# Setting biaxial strain in the (100) plane to obtain a target density for PtS (P4_2/mmc)

Runs with PBEsol in VASP were made to find the biaxial strain in the (100) plane at which PtS (P4_2/mmc) had a density of 10.134 g/cm³, within 0.030 g/cm³. The set of settings at which runs could be made was restricted to -3, -1.5, 0, +1.5 and +3 %.

The search began at 0 %, which gave 10.301 g/cm³. Because stretching a crystal usually lowers its density, a result that was too high indicated which side to search next. The workflow ran +3 % and obtained 9.994 g/cm³.

A linear estimate from the last two runs put the target at about +1.6 %, so the next run was made at the nearest available setting, +1.5 %. It gave 10.144 g/cm³. The tolerance was met at this point, and the search ended.